## Surface energy as a selection criterion for films that contain copper

This entry seeks a crystal with a surface energy of 1.51 J/m², within 0.02 J/m², among 8 films that contain copper. Each candidate is calculated in turn with EAM, using LAMMPS 22 Jul 2025. The table below lists the mean nearest-neighbour distance for each candidate, taken from earlier calculations.

```
candidate     crystal structure    film  mean nearest-neighbour distance (Å)
CuAu3(311)           Cu3Au type   4.8 Å                               2.5172
Al4Cu(110)               I4/mmm   8.0 Å                               2.6169
Fe2NiCu(110)             P4/mmm   7.1 Å                               2.4994
CuPd(110)             CsCl type  10.7 Å                               2.5758
CuAu2(0001)               P-3m1  13.2 Å                               2.6821
AlCu5(100)                 C2/m   6.3 Å                               2.5480
AlCu(11-20)             WC type   4.1 Å                               2.5039
NiCu4Ag(010)                 Cm   3.7 Å                               2.5105
```

Within films that contain copper, earlier work shows that a lower surface energy is mostly found together with a larger mean nearest-neighbour distance, and candidates are chosen accordingly.

1. The search begins with AlCu5(100), which gives 1.30 J/m².
2. The value lies below the target, so Fe2NiCu(110), whose mean nearest-neighbour distance of 2.4994 Å is smaller, is calculated next, giving 1.60 J/m².
3. From the last two results, a linear estimate suggests a mean nearest-neighbour distance of about 2.5140 Å. The remaining candidate nearest to this is CuAu3(311) (2.5172 Å), giving 1.44 J/m².
4. The straight line through the two most recent results meets the target at a mean nearest-neighbour distance of about 2.5094 Å. Nearest of the rest is NiCu4Ag(010), at 2.5105 Å, with a result of 1.52 J/m².

With the target of 1.51 J/m² met within the tolerance, the search ends here, after four runs, with this crystal.